## Choice of the biaxial strain in the (010) plane for a prescribed strain normal to the plane of W3Si4Ge2 (Fmm2)

We determine the biaxial strain in the (010) plane at which the strain normal to the plane of W3Si4Ge2 (Fmm2) reaches 0.6 % within 0.1 %, using r2SCAN calculations in VASP 6.6.1. Calculations are available only at the following settings: -1.6, -0.8, +0.8 and +1.6 %.

At -0.8 %, the initial calculation yields 0.3 %.

The current value is too low. Since a crystal that is stretched in a plane usually gets thinner across it, the next run uses -1.6 % and gives 0.6 %.

The target of 0.6 % is thus reached within tolerance after two runs.